The task is to find, among 14 crystals that contain aluminium, one whose elastic constant C33 is 202.8 GPa to within 9.0 GPa. Each candidate is calculated in turn with MACE-MPA-0 in MACE 0.3.16.

From earlier calculations we already know the mean nearest-neighbour distance of every candidate. These values are collected in the following table.

```
candidate     structure  mean nearest-neighbour distance (Å)
Al2Ga3Bi2As3        R3m                               2.5511
Al6As3P2N          P31m                               2.2176
Al3BP2N2          P-4m2                               1.9658
La2Al8Fe         P4/mmm                               2.8167
Al2SeO2          I4/mmm                               2.1321
AlIn2As3          I-4m2                               2.5859
ScAl3O6           P-3m1                               1.9090
BaTiAl2O6        P4/mmm                               2.0013
NbAlO4            P-4m2                               1.9145
SrAlSn         P6_3/mmc                               2.9469
AlInNi2          P4/mmm                               2.6244
Mn2AlInCo4         R-3m                               2.4445
AlNi2Sb            P4mm                               2.4556
LaLuScAlO6           R3                               2.0427
```

For crystals that contain aluminium, earlier results suggest that the elastic constant C33 tends to be lower when the mean nearest-neighbour distance is larger. We let this guide the search.

A calculation for SrAlSn comes first and yields 49.9 GPa. Since the value is too low, we look for a smaller mean nearest-neighbour distance. Mn2AlInCo4, at 2.4445 Å, gives 313.0 GPa. From a straight line through the last two results we estimate a mean nearest-neighbour distance of 2.6549 Å. The nearest candidate left is AlInNi2, with 2.6244 Å, giving 165.9 GPa. The linear estimate from the last two results is a mean nearest-neighbour distance of about 2.5793 Å. We take AlIn2As3, whose mean nearest-neighbour distance of 2.5859 Å is nearest, and obtain 72.0 GPa. For AlIn2As3 the result moved the wrong way. The mean nearest-neighbour distance is a useful guide but not a complete one, so we continue. We are below the target, so we move to AlNi2Sb, with a smaller mean nearest-neighbour distance of 2.4556 Å. Its result is 207.5 GPa. Since this crystal meets the target, the search is finished after five runs.